Required biaxial strain in the (0001) plane for a target mean nearest-neighbour distance in SiGe (wurtzite)

Task: find the biaxial strain in the (0001) plane at which the mean nearest-neighbour distance of SiGe (wurtzite) reaches 2.367 Å, within 0.002 Å. Calculations use PBEsol in VASP. We can run at -2.4, -1.6, -0.8 and 0 % and at no other setting.

Run 1 at 0 % gives 2.393 Å. The last result was too high. The next step follows because stretching a crystal usually moves its atoms apart. It is -0.8 %, which gives 2.380 Å. A straight line through the last two runs reaches the target at about -1.60 %. The nearest available setting is -1.6 %. It gives 2.367 Å. That meets the target of 2.367 Å within the tolerance. No further runs are needed.